We want to find which of 12 crystals that contain molybdenum has a transverse speed of sound of 2.31 km/s, within 0.03 km/s. We calculate the transverse speed of sound for one candidate at a time with SevenNet-0 in SevenNet. Earlier calculations supply the mean nearest-neighbour distance for all candidates, and I list them here.

| candidate | structure | mean nearest-neighbour distance (Å) |
|---|---|---|
| TaWMoP3 | P3m1 | 2.47 |
| Mo5B6 | Cmmm | 2.05 |
| MoSiC2 | P-4m2 | 1.93 |
| NbIr6Mo | P-6m2 | 2.72 |
| TiMo2Si2C5 | R3m | 1.95 |
| PtIrWMo | Pmm2 | 2.76 |
| TaWMo2 | Heusler | 2.78 |
| Co4RuMo3 | C2 | 2.40 |
| TiMoSi | P-62m | 2.57 |
| TaV2MoO8 | Cm | 1.93 |
| TiMoC | P3m1 | 2.10 |
| NbMo3 | P4/mmm | 2.77 |

Earlier results for crystals that contain molybdenum show that those with a larger mean nearest-neighbour distance mostly have a lower transverse speed of sound. I use this to guide the choice.

We start with TaWMo2, whose transverse speed of sound comes out at 1.78 km/s. To raise the result, we look for a crystal with a smaller mean nearest-neighbour distance. Co4RuMo3, at 2.40 Å, gives 2.29 km/s. This matches 2.31 km/s within the tolerance, so the search ends here after two runs.